Search among crystals of space group R3m for a given minimum direct gap

The task is to find, among 8 crystals of space group R3m, one with a minimum direct gap of 5.65 eV to within 0.10 eV. Candidates are calculated one by one with mBJ in VASP. Structural relaxation had been carried out earlier with r2SCAN. Each candidate's mean atomic mass, known beforehand, is given in the table below.

| candidate | mean atomic mass (u) |
|---|---|
| MgZn2CdO4 | 41.43 |
| AlGaIn3N5 | 51.12 |
| ScAlO3 | 23.99 |
| Al4As3P | 45.46 |
| Ga3In2N5 | 50.88 |
| ZnS | 48.72 |
| MgCdO2 | 42.18 |
| MgZnO2 | 30.42 |

The choice is guided by earlier results for crystals of space group R3m, in which a higher mean atomic mass is mostly accompanied by a smaller minimum direct gap.

The first calculation, for Al4As3P, yields 2.82 eV. The value lies below the target, so MgZnO2, whose mean atomic mass of 30.42 u is lower, is calculated next, giving 3.45 eV. With the result below the target, ScAlO3 follows, having a mean atomic mass of 23.99 u, which is lower. Its result is 5.63 eV. With the target of 5.65 eV met within the tolerance, the search ends here, after three runs, with this crystal.